## Finding the strain along [100] under uniaxial stress that gives Nb2WMoSe8 (Pmm2) a chosen density

The target is a density of 6.720 g/cm³ for Nb2WMoSe8 (Pmm2), within 0.004 g/cm³. The setting to vary is the strain along [100] under uniaxial stress. Each run uses optB88-vdW in CP2K. The search is limited to the settings 0, +0.75, +1.5 and +2.25 %.

We start at 0 %. The result is 6.798 g/cm³.

The value so far is too high. We know that stretching a crystal usually lowers its density. The next setting is therefore +1.5 %. It gives 6.744 g/cm³.

The linear estimate from the last two runs is about +2.17 %. We run the nearest setting, +2.25 %. The result is 6.717 g/cm³.

This is close enough. The search is complete after three runs.